Problem: find the strain along [001] under uniaxial stress for which the mean nearest-neighbour distance of GaBi (zinc blende) is 2.7554 Å, within 0.0005 Å. Method: calculations with r2SCAN, carried out in the unnamed plane-wave code. Calculations can only be carried out at the following settings: -1.6, -0.8, 0, +0.8 and +1.6 %.

The first run, at 0 %, gives 2.7513 Å. The value so far is too low. Since stretching a crystal usually moves its atoms apart, the next setting to try is +1.6 %, which gives 2.7565 Å. With the target somewhere between the results at 0 % and +1.6 %, the next setting is +0.8 %, lying between them. This gives 2.7538 Å. Since +0.8 % and +1.6 % are neighbouring settings whose results enclose the target of 2.7554 Å, and neither result falls within the tolerance, no available setting meets the target. We report +1.6 %, which comes closest with 2.7565 Å. A straight line between the two results puts the target at about +1.27 %.